For MoSiC (I4mm), the Fermi velocity depends on the biaxial strain in the (001) plane. This search finds the biaxial strain in the (001) plane that gives a Fermi velocity of 4.82 ×10⁵ m/s, within 0.02 ×10⁵ m/s. The calculations are done with PBE in FLEUR MaX-R8.1. PBEsol was used for an earlier relaxation of the crystal structures. Only the settings -1.6, -0.8, 0, +0.8 and +1.6 % are available for runs.

At 0 %, the first run gives 4.77 ×10⁵ m/s. The first value falls short of the target. To find the direction, a second run is made at +0.8 %. Its result is 4.64 ×10⁵ m/s. The last step went in the wrong direction. The next run is at -0.8 %, on the other side. It gives 4.85 ×10⁵ m/s. No available setting meets the tolerance. The neighbouring settings -0.8 % and 0 % give results on either side of 4.82 ×10⁵ m/s. Of the two, -0.8 % comes closest, with 4.85 ×10⁵ m/s. Linear interpolation places the target near -0.50 %.